The task is to find, among 10 crystals of space group Cc, the one with a shear modulus of 59 GPa within 1 GPa. Calculations with SevenNet-0+D3(BJ) in SevenNet 0.13.0 treat the candidates one by one.

For each candidate, the formation energy is already known from earlier calculations:

| candidate | formation energy (eV/atom) |
|---|---|
| HfSiN2O | −1.9324 |
| SiSnN2O | −1.0204 |
| ZrSiN2O | −1.8143 |
| AlGaInN3 | −0.7185 |
| ScAlGaN3 | −1.3044 |
| Lu4NbGaO10 | −3.1816 |
| Li2SiGeO5 | −2.3218 |
| BaSeS | −1.5144 |
| TiSiN2O | −1.7722 |
| AlGaSbN3 | −0.4781 |

For crystals of space group Cc, earlier results link a higher formation energy to a higher shear modulus in most cases. The choice of the next candidate follows this trend.

The first result, for BaSeS, is 7 GPa. The value is too low, so AlGaSbN3, with a higher formation energy of −0.4781 eV/atom, comes next and gives 59 GPa. The crystal therefore fits the target, which ends the search.